The aim is the biaxial strain in its plane at which GeBiSbTe4 (single layer) has a minimum direct gap of 0.879 eV, within 0.010 eV. Runs with HSE06 in VASP 6.6.1 are used to find it. Geometries were taken from a prior relaxation with PBE. The available settings are limited to -2, -1, 0, +1 and +2 %.

The search starts at 0 %, which gives 0.802 eV.

The first value falls short of the target. A run at -1 % is needed to show the direction and yields 0.878 eV.

The target of 0.879 eV is met within the tolerance, and the search is complete.